Calculations with HSE06 in the unnamed plane-wave code were used to find at which share of Se replaced by S the density of AlAgSe2 (I-42d) came to 4.43 g/cm³, within 0.05 g/cm³. Runs were possible only at 0, 25, 50, 75 and 100 %.

The first calculation was done at 0 % and gave 4.90 g/cm³. Starting from an extreme setting gave a value that was too high. With every remaining setting on one side, 50 % was tried next, and the result was 4.43 g/cm³. That value was close enough to 4.43 g/cm³, and the search stopped there, having taken two runs.